This section describes a search among 13 crystals of four elements for a maximum zone-centre phonon frequency without LO shift of 313.6 cm⁻¹, within a tolerance of 30.0 cm⁻¹. Each candidate was calculated in turn with PBE as implemented in VASP 6.6.1. The following table lists the bulk modulus of each candidate, taken from earlier calculations.

```
candidate    structure  bulk modulus (GPa)
ZrPtRuSi2        I-4m2              193.11
Ca2ZrHfO6       P4/mmm              161.53
Zn3Cd2TeSe4       Imm2               48.81
ScV2BrN2         P-6m2              148.28
AlCoAgPt          P4mm              131.37
AlGa3SbAs3        P3m1               55.43
Hf2SiSnO8         Cmm2              211.29
Si3Ge2SnN8          Pm              153.72
Mg2ZrSnO6       P4/mmm              156.13
GaBSbP             R3m               82.44
AlGa3InSb5         R3m               43.39
AlInB2N4          P3m1              207.26
LaLuAl2O6        I-42m              192.41
```

Among crystals of four elements, a higher bulk modulus mostly goes with a higher maximum zone-centre phonon frequency without LO shift, according to earlier results. This guides which candidate to try next. We started with Si3Ge2SnN8, which gives 993.6 cm⁻¹. This is too high, so the next candidate should have a lower bulk modulus. We chose AlGa3InSb5, with a bulk modulus of 43.39 GPa, which gives 306.3 cm⁻¹. This crystal is the one we were looking for, and the search ends here.